Among 12 crystals that contain aluminium, one with a mean nearest-neighbour distance of 2.46 Å, within 0.02 Å, is sought. Calculations with r2SCAN in VASP are run one candidate at a time. The table below gives the mean atomic mass of each candidate, which is already known.

\begin{tabular}{lrr}
\hline
candidate & structure & mean atomic mass (u) \\
\hline
Al2BAs3 & P3m1 & 48.26 \\
Al2In2BP5 & Cm & 44.93 \\
LuAlO3 & R32 & 49.99 \\
ScTaAlAs & Pmmn & 81.95 \\
Al3B3SbN5 & Amm2 & 25.43 \\
NbAlO4 & Cmmm & 30.65 \\
AlGa2Co3 & P4/mmm & 57.20 \\
Cr2Al2C3 & C2/m & 27.71 \\
Y3Sc3AlN7 & Cm & 37.62 \\
Al3Ga2In3P8 & Cm & 50.79 \\
Cs2NaAlF6 & Fm-3m & 42.98 \\
GaAl3N4 & P-4m2 & 25.84 \\
\hline
\end{tabular}

Earlier results for crystals that contain aluminium show a trend. Those with a higher mean atomic mass mostly have a larger mean nearest-neighbour distance. We use this to guide the choice. Al3B3SbN5 is the first candidate. It gives 1.65 Å. Too low. A crystal with a higher mean atomic mass is next. ScTaAlAs has 81.95 u and gives 2.63 Å. Since the value is too high, we move to a lower mean atomic mass. The candidate is Al3Ga2In3P8 (50.79 u), which gives 2.39 Å. A straight line through the last two points suggests a mean atomic mass of about 59.88 u. The candidate left that comes nearest is AlGa2Co3, with 57.20 u. It gives 2.45 Å. This crystal is the one we looked for. The search ends here.